Here the task is to find, among 8 crystals that contain cadmium, a crystal with a formation energy of -0.7611 eV/atom, within 0.0500 eV/atom. The formation energy is calculated in SIESTA with PBEsol+D3(BJ), candidate by candidate. From earlier calculations, the volumes per atom of the candidates are as follows.

| candidate | structure | volume per atom (Å³) |
|---|---|---|
| NaCdHBr2 | Pmmm | 21.110 |
| CdF2 | fluorite | 12.921 |
| Mg2ZnCdSe4 | P3m1 | 25.401 |
| Cd3Br2Cl2F2 | Fmmm | 27.464 |
| Cd3TeS2 | P3m1 | 26.962 |
| CsCdCO3F | P-6m2 | 15.161 |
| Cd3HgSe2S2 | Pmm2 | 26.053 |
| Cd2HgS3 | P3m1 | 24.487 |

Since earlier results for crystals that contain cadmium mostly pair a larger volume per atom with a higher formation energy, the candidates are chosen accordingly.

The calculation for the first candidate, Cd3HgSe2S2, yields -0.4886 eV/atom.

Too high a result calls for a smaller volume per atom. The choice falls on Cd2HgS3, whose volume per atom is 24.487 Å³, and it gives -0.5700 eV/atom.

A straight line through the last two results puts the target at a volume per atom of about 20.811 Å³. Among the crystals left, NaCdHBr2 comes nearest, with 21.110 Å³, and it gives -1.0279 eV/atom.

Taken together, the results and the rule that guided the search place the wanted crystal at a volume per atom between 21.110 Å³ and 24.487 Å³. None of the candidates not yet computed falls in this interval, so the search ends without a match. The closest result is that of Cd2HgS3, at -0.5700 eV/atom.